The density of ZnCdTe2 (I-42d) was to be brought to 5.8 g/cm³, within 0.1 g/cm³, by choice of the share of Zn replaced by Hg. The runs used Stillinger-Weber in LAMMPS. Runs were possible only at the following settings: 0, 25, 50, 75 and 100 %.

The run at 75 % came first and gave 6.7 g/cm³. The value was too high. With only one run, the direction was unknown, so a second run followed at 25 %, giving 6.1 g/cm³. A straight line through the last two runs reached the target at about 0 %. The nearest setting available, 0 %, gave 5.8 g/cm³. The result fell within the tolerance, and no further runs were needed.

The following table lists the runs in the order they were made.

| share replaced (%) | density (g/cm³) |
|---|---|
| 75 | 6.7 |
| 25 | 6.1 |
| 0 | 5.8 |